We look for the pressure that brings the volume per atom of TaNbO4 (Pmn2_1) to 11.626 Å³, with a tolerance of 0.050 Å³. The calculations use MACE-MPA-0 as implemented in MACE. Runs can be carried out at 0, 5, 10 and 20 GPa but not in between or beyond these settings.

At 0 GPa, the starting point, the result is 12.163 Å³. It is well established that pressure lowers the volume per atom. With the current value too high, the sensible next choice is 10 GPa, and it yields 11.609 Å³.

This meets the tolerance, and the search ends here, having taken two runs in total. If we interpolate between the runs, the point where the result equals 11.626 Å³ lies near 9.69 GPa.